A numerical search through films that contain vanadium for a wanted surface energy

Which of 12 films that contain vanadium has a surface energy of 2.8 J/m², within 0.1 J/m²? I calculate the surface energy candidate by candidate with PBE in Quantum ESPRESSO. From earlier calculations I already have the mean nearest-neighbour distance for every candidate:

| candidate | crystal structure | film | mean nearest-neighbour distance (Å) |
|---|---|---|---|
| NbV(010) | Cmmm | 9.3 Å | 2.6510 |
| VNiPt(010) | Imm2 | 7.3 Å | 2.5073 |
| Nb3VC2N2(11-20) | P-6m2 | 3.6 Å | 1.9967 |
| TiVWN3(010) | Amm2 | 5.7 Å | 2.0231 |
| CaV2O6(110) | C2/m | 13.8 Å | 1.7704 |
| TaVC2(11-20) | R-3m | 9.2 Å | 2.0850 |
| Zr3Ti2VC6(010) | C2/m | 14.3 Å | 2.1416 |
| VMnO4(100) | Cmmm | 12.7 Å | 1.8409 |
| LaVO4(100) | I4_1/amd | 11.3 Å | 1.8435 |
| MgV2O6(010) | C2/m | 6.9 Å | 1.7251 |
| VTlC2(11-20) | R3m | 7.0 Å | 1.8758 |
| VWN2(11-20) | P-6m2 | 7.1 Å | 2.0444 |

For films that contain vanadium, earlier results show the mean nearest-neighbour distance and the surface energy mostly rising together: a larger mean nearest-neighbour distance, a higher surface energy. I choose the candidates with this in mind.

Run 1: VMnO4(100), with a surface energy of 0.5 J/m². The last value is too low. I continue with Zr3Ti2VC6(010), whose mean nearest-neighbour distance of 2.1416 Å is larger, and get 3.1 J/m². From a straight line through the previous two points, I expect the target at a mean nearest-neighbour distance of roughly 2.1069 Å. I calculate TaVC2(11-20) (2.0850 Å), the nearest one left, and obtain 3.1 J/m². Too high. The next candidate has a smaller mean nearest-neighbour distance: TiVWN3(010) (2.0231 Å). The result is 2.7 J/m². This crystal is the one I was looking for, so the search ends here.